**Finding the biaxial strain in the (001) plane at which AlGa2As3 (I-4m2) reaches a given volume per atom**

At which biaxial strain in the (001) plane would the volume per atom of AlGa2As3 (I-4m2) come to 23.423 Å³, within 0.040 Å³? This was determined by r2SCAN calculations in GPAW. Only the settings 0, +1, +2 and +3 % were available for the runs.

The first run, at 0 %, gave 22.917 Å³.

Because stretching a crystal usually gives it more volume, a result that was too low indicated which side to search next. The workflow ran +2 % and obtained 23.402 Å³. This was within the tolerance of the target, and the search ended after two runs.